We search 16 single layers for a crystal whose ionisation energy is 6.35 eV to within 0.07 eV. Each candidate is calculated separately with PBE+D3, using CP2K. The structures were not relaxed with the method used for these calculations. They come from an earlier relaxation with PBE+D3(BJ). For each candidate, the band gap is available from earlier calculations:

| candidate | band gap (eV) |
|---|---|
| Mg2Br3Cl | 5.0 |
| GaS | 2.5 |
| ZnSn2O3 | 2.3 |
| PbI2 | 2.6 |
| SiGe5P6 | 1.7 |
| SnO | 3.0 |
| CdBiClO2 | 3.2 |
| Bi2Te3 | 1.1 |
| Bi2Sb4Te3Se6 | 0.8 |
| GeP | 1.7 |
| InCuP2Se6 | 0.5 |
| InTe | 1.6 |
| GaSe | 2.0 |
| SnS2 | 1.6 |
| Ga2SeS | 2.2 |
| BiIO | 1.7 |

For single layers, earlier results suggest that the ionisation energy is mostly higher where the band gap is larger. We use this as a guide.

The search begins with SiGe5P6, for which the ionisation energy is 5.90 eV. The value is too low. GaS, whose band gap is larger at 2.5 eV, comes next and gives 6.33 eV. This crystal meets the target within the tolerance, and no further candidates need to be checked.